The task is to find the share of Al replaced by Ga at which Al2O3 (C2/m) has a mean nearest-neighbour distance of 1.8747 Å, within 0.0050 Å, using revPBE+D3 calculations in SIESTA. Here the choice is restricted: a run can be set up at 0, 25, 50, 75 and 100 %, but nowhere else.

The search opens at 25 %, with a result of 1.8279 Å. The value is below the target. With a single point the direction is unclear, so the next run is at 75 %, giving 1.8779 Å. This lands close enough to the target of 1.8747 Å, and the search stops there.